I looked for the pressure at which the volume per atom of GaHgSe2 (I4/mcm) reaches 21.27 Å³, within 0.20 Å³, by calculating it with PET-MAD-S 1.6 in UPET. Only 0, 2, 4, 6 and 8 GPa can be used as settings.

Starting at 0 GPa, I obtain 24.68 Å³. At this point the result was too high. It is known that pressure lowers the volume per atom, so the next run used 4 GPa and gave 22.06 Å³. A straight line through the last two runs reaches the target at about 5.2 GPa. The nearest available setting is 6 GPa, which gives 21.24 Å³. The value is within the tolerance, so the search was complete after three runs.

The following table gives the complete sequence of runs described above.

\begin{tabular}{lr}
\hline
pressure (GPa) & volume per atom (Å³) \\
\hline
0 & 24.68 \\
4 & 22.06 \\
6 & 21.24 \\
\hline
\end{tabular}